For Pt2SiGe (Pm), the pressure required to bring the lattice parameter c to 12.0329 Å, within 0.0060 Å, was established by a series of PBEsol calculations with the unnamed code. Runs can be performed only at the settings 0, 2, 4 and 6 GPa, and no intermediate values are accessible.

A first run at 6 GPa gave 11.9117 Å.
The value obtained so far was too low. Since pressure usually shortens the lattice parameters, the search moved to 4 GPa, which gave 11.9498 Å.
From a straight line through the two most recent points, the target is expected at about −0.4 GPa. The run at 0 GPa, the nearest available setting, yielded 12.0351 Å.
Agreement within the tolerance was thereby reached after three runs, and the search was ended.